Which pressure brings the lattice parameter a of LaLuO3 (P3m1) to 3.734 Å, within 0.004 Å, can be answered with PET-OMat-S calculations in UPET, and that is what was done here. Only 0, 4, 8 and 16 GPa are available as settings for the runs.

At 0 GPa, the first result is 3.760 Å. The value so far is too high, and since pressure usually shortens the lattice parameters, the next setting to try is 8 GPa, which gives 3.715 Å.

From a straight line through the last two runs, the target should be met at around 4.6 GPa. The closest setting is 4 GPa, and it gives 3.735 Å. That is within the tolerance of the target, so the search stops here.